At what biaxial strain in the (100) plane does the volume per atom of TiO2 (C2/m) reach 11.76 Å³, within 0.01 Å³? To be settled by PBEsol calculations in VASP. Calculations are limited to the settings -0.75, 0, +0.75 and +1.5 %.

Began at 0 % and got 11.84 Å³.

-0.75 % next, because the value is too high and stretching a crystal usually gives it more volume. Result: 11.76 Å³.

This is close enough to 11.76 Å³, so the search ends here, after two runs.